The question is which of 13 crystals that contain nitrogen has a band gap of 1.100 eV, within 0.100 eV. Candidates were calculated one after another with PBE0@PBE using GPAW 26.7.0. Prior to these calculations, the structures were relaxed with PBE.

For all candidates, the mean atomic mass is known in advance, as listed below.

```json
[
  {"candidate": "Si5GeN8 (Pm)", "mean atomic mass (u)": 23.22},
  {"candidate": "ZnGeN2 (P2_1/c)", "mean atomic mass (u)": 41.51},
  {"candidate": "Sn3N4 (I-43d)", "mean atomic mass (u)": 58.88},
  {"candidate": "Si3N4 (P31c)", "mean atomic mass (u)": 20.04},
  {"candidate": "Hf2SiN4 (I-42d)", "mean atomic mass (u)": 63.01},
  {"candidate": "Ge2N2O (Cmc2_1)", "mean atomic mass (u)": 37.85},
  {"candidate": "HfSi2GeN4O2 (P1)", "mean atomic mass (u)": 39.53},
  {"candidate": "TaNO (C2/m)", "mean atomic mass (u)": 70.32},
  {"candidate": "AlN (rock salt)", "mean atomic mass (u)": 20.49},
  {"candidate": "Al3InN4 (Cm)", "mean atomic mass (u)": 31.47},
  {"candidate": "CaMg2N2 (P-3m1)", "mean atomic mass (u)": 23.34},
  {"candidate": "LuYGaN3 (Imm2)", "mean atomic mass (u)": 62.60},
  {"candidate": "Zr3Si3N8 (C2)", "mean atomic mass (u)": 33.57}
]
```

Earlier results for crystals that contain nitrogen show that those with a higher mean atomic mass mostly have a smaller band gap. This relation was used to guide the choice of candidates. The search was begun with Zr3Si3N8, for which 3.569 eV was obtained. The target having been exceeded, Sn3N4 was chosen for its higher mean atomic mass of 58.88 u. Its calculation gave 1.057 eV. The calculation for Sn3N4 gave 1.057 eV, which satisfies the target of 1.100 eV, after two runs in total.